Screening of crystals of three elements for a specified formation energy

To find which of 11 crystals of three elements reaches a formation energy of -2.264 eV/atom to within 0.090 eV/atom, candidates were calculated in turn using LDA as implemented in VASP 6.6.1. Earlier calculations give the volume per atom for each candidate, as shown below.

```
candidate          volume per atom (Å³)
ZrNbO4 (P2_1)                     10.93
K2WCl6 (Fm-3m)                    23.14
Al5As4P (I-4)                     21.99
In2CS (R3m)                       20.04
Si3Ge4Sn (P-43m)                  22.41
ZrHf3N4 (Pm-3m)                   11.24
Sc5GaN6 (P-3m1)                   10.62
ReBiO4 (Cmcm)                     13.06
AlIn3P4 (Cm)                      23.53
AlCo2W (P4/mmm)                   11.66
Au2PdSn (Heusler)                 17.09
```

For crystals of three elements, earlier calculations indicate that the formation energy is mostly higher where the volume per atom is larger. The search made use of this.

Starting with ZrNbO4, the calculation gives a formation energy of -3.400 eV/atom. This is too low, so a crystal with a larger volume per atom is taken next: ReBiO4, with a volume per atom of 13.06 Å³. It gives -1.811 eV/atom. Drawing a straight line through the last two points suggests a volume per atom of roughly 12.45 Å³, and AlCo2W, at 11.66 Å³, is the closest candidate left. Its value is -0.382 eV/atom. The outcome for AlCo2W runs counter to the expected trend, so the volume per atom cannot be the sole guide. As the value is above the target, ZrHf3N4 is chosen next for its smaller volume per atom of 11.24 Å³, and it gives -2.209 eV/atom. This crystal is therefore the one that was sought, and the search ended there.